This search looks for the pressure that gives Sn2TeSe (R-3m) a volume per atom of 27.999 Å³, within 0.100 Å³. All runs use r2SCAN in VASP. Calculations can be done for 0, 1.5, 3 and 6 GPa and for no other settings.

First setting 1.5 GPa. The value comes out as 28.698 Å³. Pressure lowers the volume per atom. The value so far is too high. So 6 GPa is tried next. It gives 26.757 Å³. A straight line through the last two runs reaches the target at about 3.1 GPa. The nearest available setting is 3 GPa. It gives 27.969 Å³. The value is within the tolerance. The target was 27.999 Å³. Runs made: three runs.

The runs described so far are collected in the table below, first to last.

```
pressure (GPa)  volume per atom (Å³)
1.5                           28.698
6                             26.757
3                             27.969
```